This section searches 9 crystals that contain magnesium for a Young's modulus of 55.2 GPa, with a tolerance of 2.0 GPa. The Young's modulus is calculated for each candidate in turn, with SevenNet-0 in SevenNet 0.13.0. The candidates and their mean nearest-neighbour distance, as found in earlier calculations, are as follows.

| candidate | structure | mean nearest-neighbour distance (Å) |
|---|---|---|
| Mg5SeS4 | I4/mmm | 2.59 |
| LiMg2Cd3O8 | R3m | 2.09 |
| Mg3CdCu4O8 | Amm2 | 2.00 |
| KMg4AsO3 | P-6m2 | 2.17 |
| MgZn4O5 | I-4m2 | 2.00 |
| MgCdS2 | P-4m2 | 2.50 |
| Mg4TeSe3 | Cm | 2.63 |
| MgGeN2 | I-42d | 1.94 |
| MgZnIn4N4F4 | F-43m | 2.07 |

Among crystals that contain magnesium, a larger mean nearest-neighbour distance has mostly gone with a lower Young's modulus in earlier results, and the search uses this as a guide. Starting with MgCdS2, the Young's modulus comes out at 49.6 GPa. Too low, so KMg4AsO3 is tried next, with a smaller mean nearest-neighbour distance of 2.17 Å. Its result is 54.2 GPa. This is the crystal the search was looking for, found after two runs.